The question is which of 8 crystals that contain antimony has an effective electron mass of 0.246 mₑ, within 0.050 mₑ. I calculate the effective electron mass with r2SCAN+D3(BJ) in VASP 6.6.1, one candidate at a time. I collected the minimum direct gap of the candidates from earlier calculations in the following table.

```
candidate           minimum direct gap (eV)
Sb2S3 (R-3m)                          0.543
BiSbTe3 (R3m)                         0.473
Sb2TeS2 (I4_1md)                      1.690
BiSbTe2Se (P2_1/m)                    0.367
BiSbTeSe2 (P2/m)                      0.743
BiSb3Te6 (Pm)                         0.472
InSbSe3 (R3m)                         0.767
SbI3Cl8 (P-1)                         1.467
```

I picked the candidate using earlier results for crystals that contain antimony, where the effective electron mass is mostly larger when the minimum direct gap is larger. The first candidate is BiSb3Te6, with an effective electron mass of 0.123 mₑ. That is too low, so the next candidate should have a larger minimum direct gap. I chose BiSbTe3, whose minimum direct gap is 0.473 eV. It gives 0.120 mₑ. Contrary to the rule, BiSbTe3 ends up further from the target. Minimum direct gap does not decide everything, and the search goes on. Since the result is below the target, I picked a crystal with a larger minimum direct gap: Sb2S3, at 0.543 eV. It gives 0.219 mₑ. That matches the target of 0.246 mₑ, and the search ends after three runs.